# Tuning the ionisation energy of AlIn3P4 (P3m1) through the thickness of a film with (11-20) faces

The question here is which thickness of a film with (11-20) faces brings the ionisation energy of AlIn3P4 (P3m1) to 5.43 eV within 0.01 eV, and we address it with PBEsol+D3 in SIESTA 5.4.2. The crystal structures used here had been relaxed beforehand with a different method, PBEsol. Runs were possible at 4.1, 6.1, 8.1 and 10.2 Å and at no other settings, which limits the question to these points.

At 10.2 Å, the initial run gives 5.26 eV.

With the first run at a limit of the range and its value too low, the search could move in one direction only. It turned next to 6.1 Å, and the result was 5.43 eV. This lies within the tolerance, so the search ends here.